Crystals of space group P4/mmm that contain nitrogen: a search by elastic constant C33

Among 12 crystals of space group P4/mmm that contain nitrogen, we want one whose elastic constant C33 comes to 551 GPa, within 20 GPa. The calculations use PET-OMAD-S in UPET, one candidate at a time. Earlier calculations give us the formation energy of every candidate, listed here:

| candidate | formation energy (eV/atom) |
|---|---|
| Li2PbAsN | -0.0555 |
| Li2PbSbN | -0.0124 |
| RbN3 | -0.2388 |
| Nb2SiN | -0.3078 |
| YInN2 | -0.8243 |
| HfNb2N3 | -1.4386 |
| ZrTiCN | -1.4435 |
| ScAlN2 | -1.5667 |
| TiMoN2 | -1.1028 |
| CaMg2AsN | -0.9144 |
| Li2PbPN | -0.0225 |
| Al5GaN6 | -1.1824 |

Earlier results for crystals of space group P4/mmm that contain nitrogen show that those with a higher formation energy mostly have a lower elastic constant C33. We use this to guide our choice.

Our first candidate, Li2PbSbN, gives 108 GPa. Since the result is too low, the next candidate should have a lower formation energy. We take HfNb2N3 (-1.4386 eV/atom) and get 565 GPa. This is the one we were after, with the target of 551 GPa met, and the search ends after two runs.